# Search for the biaxial strain in the (110) plane that gives Al2CoNi (P4/mmm) a target net spin moment per atom

The biaxial strain in the (110) plane is to be found at which Al2CoNi (P4/mmm) has a net spin moment per atom of 0.074 μB, within 0.009 μB. Calculations are done with PBE in VASP. Only the settings -3.6, -2.4, -1.2 and 0 % can be used for runs.

The search begins at −3.6 %, which gives 0.000 μB. An extreme setting was used first and produced a result below the target. Only one side of the range is left to search. −1.2 % gave 0.139 μB.

A straight line through the two latest results meets the target at about −2.3 %. The setting −2.4 % is taken as nearest and gives 0.076 μB. At −2.4 %, 0.076 μB is obtained, which meets the target of 0.074 μB. This took three runs in all.